Calculations with PBEsol in VASP 6.6.1 were run one candidate at a time to find which of 12 crystals of space group P6_3mc that contain sulfur gives a Young's modulus of 69 GPa within 2 GPa.

From earlier calculations, the mean nearest-neighbour distance was available for every candidate:

| candidate | mean nearest-neighbour distance (Å) |
|---|---|
| Hg2SeS | 2.58 |
| Zn2CdS3 | 2.35 |
| CdHgS2 | 2.53 |
| LiCSN | 1.48 |
| MgHgS2 | 2.48 |
| MgS | 2.44 |
| CdS | 2.53 |
| HgS | 2.55 |
| ZnS | 2.32 |
| ZnBeS2 | 2.16 |
| BeHgS2 | 2.20 |
| ZnHgS2 | 2.38 |

For crystals of space group P6_3mc that contain sulfur, earlier results indicated that the Young's modulus was mostly lower where the mean nearest-neighbour distance was larger. The search made use of this.

1. The initial candidate, Hg2SeS, yielded a Young's modulus of 40 GPa.
2. Since the value fell short of the target, BeHgS2 was chosen for its smaller mean nearest-neighbour distance of 2.20 Å. The result was 76 GPa.
3. A straight line through the last two results put the target at a mean nearest-neighbour distance of about 2.27 Å. Of the remaining candidates, ZnS came nearest (2.32 Å) and gave 90 GPa.
4. The result for ZnS moved away from the target, contrary to the rule of thumb, so the mean nearest-neighbour distance was not all that counted. The search continued. With the result too high, the search moved to a larger mean nearest-neighbour distance: HgS (2.55 Å), which gave 43 GPa.
5. A linear estimate from the last two results placed the target near a mean nearest-neighbour distance of 2.42 Å. The closest remaining candidate, MgS at 2.44 Å, returned 49 GPa.
6. The value was below the target. Zn2CdS3 followed, with a smaller mean nearest-neighbour distance of 2.35 Å, and yielded 70 GPa.

This crystal matched the requirement, and the search ended after six runs.